## Which biaxial strain in the (0001) plane gives ZrSiC2 (P6_3mc) the wanted band gap

Runs with optB88-vdW in VASP determine at which biaxial strain in the (0001) plane the band gap of ZrSiC2 (P6_3mc) equals 0.743 eV, within 0.006 eV. The available runs cover -3, -2, -1 and 0 % and no other settings.

At 0 %, the first calculation yields 0.865 eV. An extreme setting gives the first value, and that value is too high. The search therefore continues on the one remaining side with -1 %, which returns 0.816 eV.

Continuing in the same direction, we run at -2 %, which returns 0.771 eV. A straight line through the two latest results meets the target near -2.6 %, so the next run uses -3 % and returns 0.740 eV. The result matches the target of 0.743 eV within the tolerance, and the search stops after four runs.